This section determines the pressure at which the lattice parameter a of AlCd3Ni3As (Pmm2) reaches 3.608 Å, within 0.004 Å. The answer is obtained from PBE calculations in CP2K 2026.2. The available runs are restricted to the settings 0, 2.5, 5 and 7.5 GPa.

At 0 GPa, the first run yields 3.636 Å. The last value was too high. Because pressure usually shortens the lattice parameters, the search continued at 5 GPa, where the value is 3.582 Å.

The last two results, joined by a straight line, reach the target at roughly 2.6 GPa. At 2.5 GPa, the nearest available setting, the result is 3.608 Å. This meets the target within the tolerance, and the search is concluded.